Finding a crystal with a target maximum zone-centre phonon frequency without LO shift among crystals of two elements

Among 10 crystals of two elements, I look for a maximum zone-centre phonon frequency without LO shift of 127.1 cm⁻¹ within 10.0 cm⁻¹. Each candidate is calculated in turn with SevenNet-0 in SevenNet 0.13.0. I start from the mean nearest-neighbour distance values of the candidates, known from earlier calculations and collected in the following table.

```
candidate,structure,mean nearest-neighbour distance (Å)
InC,wurtzite,2.24
V3W,Fm-3m,2.64
NbMo,CsCl type,2.81
GaIr,CsCl type,2.65
TiPt2,Cmmm,2.71
Ta3Cu2,I4/mmm,2.71
Si2Sn3,Cm,2.55
Si9Ge,I-4,2.37
Ta2S5,Pmm2,2.34
FeNi,CsCl type,2.47
```

I guide the selection by a trend seen in earlier results for crystals of two elements: a larger mean nearest-neighbour distance mostly comes with a lower maximum zone-centre phonon frequency without LO shift.

1. A first calculation for InC yields 458.5 cm⁻¹.
2. The value lies above the target, so I select TiPt2, with a larger mean nearest-neighbour distance of 2.71 Å. I find 228.8 cm⁻¹.
3. With the result above the target, I move to NbMo, whose mean nearest-neighbour distance of 2.81 Å is larger. The calculation gives 133.6 cm⁻¹.

I find the target of 127.1 cm⁻¹ met by NbMo, with 133.6 cm⁻¹, after three runs.